Which strain along [100] under uniaxial stress gives SiGeO4 (Cmmm) a volume per atom of 8.940 Å³, to within 0.020 Å³? Runs with PBE in the unnamed code settle the question. Only the settings -2.4, -1.2, 0, +1.2 and +2.4 % are available for runs.

A first calculation at 0 % gives 8.866 Å³. So far the result is too low. We know that stretching a crystal usually gives it more volume. This tells us which side to search, and the next run uses +1.2 %, which gives 8.949 Å³.

The value is within the tolerance, and the search ends after two runs. If you interpolate between the runs, you get about +1.07 % for exactly 8.940 Å³.